# Locating a target product of resistivity and mean free path among crystals that contain niobium

Which of 10 crystals that contain niobium has a product of resistivity and mean free path of 6.506 ×10⁻¹⁶ Ω m², within 0.300 ×10⁻¹⁶ Ω m², is determined with PBEsol in the unnamed code, the product of resistivity and mean free path being calculated for one candidate at a time.

The Fermi velocity of each candidate is known from earlier calculations and is listed below.

\begin{tabular}{lrr}
\hline
candidate & structure & mean Fermi velocity (×10⁵ m/s) \\
\hline
Nb2CuRu & Cmmm & 4.5 \\
HfNbSi2 & R-3m & 4.0 \\
NbMo & Cmmm & 7.9 \\
Nb2Ru & I4/mmm & 4.1 \\
TaNb & CsCl type & 5.4 \\
TaNb3 & P4/mmm & 4.9 \\
NbMo & CsCl type & 8.7 \\
Nb2CuRu & I4/mmm & 4.5 \\
TaNbW2 & P4/mmm & 7.1 \\
Nb2Si & CdI2 type & 5.7 \\
\hline
\end{tabular}

Earlier results for crystals that contain niobium indicate that a higher Fermi velocity mostly comes with a smaller product of resistivity and mean free path, and the candidates are chosen with this in mind.

For HfNbSi2, taken first, the product of resistivity and mean free path is found to be 13.331 ×10⁻¹⁶ Ω m². The result exceeds the target, and a candidate with a higher Fermi velocity is therefore chosen, namely NbMo (CsCl type) (8.7 ×10⁵ m/s). It yields 6.153 ×10⁻¹⁶ Ω m². The value lies below the target. The next candidate, NbMo (Cmmm), has a lower Fermi velocity (7.9 ×10⁵ m/s) and yields 6.329 ×10⁻¹⁶ Ω m². With this result, the search is concluded. This crystal meets the target.